The task: find one of 11 crystals of space group C2 whose band gap is 1.2 eV, within 0.1 eV. We calculate candidates one by one with PBE in VASP.

We already know the formation energy of every candidate from earlier calculations. Here they are.

| candidate | formation energy (eV/atom) |
|---|---|
| Mg10GeBi | -0.028 |
| K2FeCoSe4 | -0.667 |
| Na2TaNbO6 | -2.562 |
| In2AsP | -0.232 |
| WSi3O8 | -2.427 |
| CoCu2SnTe4 | -0.076 |
| Si3SnO8 | -2.428 |
| VCoNi3Mo | -0.128 |
| YScTaNbO8 | -3.165 |
| In2B2SbAs2P | 0.071 |
| Si5Ge6Sn | 0.055 |

Among crystals of space group C2, a higher formation energy mostly goes with a smaller band gap, as earlier results show. This guides our next pick. Candidate one is Si5Ge6Sn. The calculation gives 0.4 eV. Too low. K2FeCoSe4 has a lower formation energy, -0.667 eV/atom. Its result is 0.0 eV. Here the guide does not hold. K2FeCoSe4 moves away from the target, so the formation energy is not the whole story. We go on. We need a higher value, so we move to a lower formation energy. WSi3O8 has -2.427 eV/atom and gives 1.2 eV. This is within the tolerance of the target, and the search stops after three runs.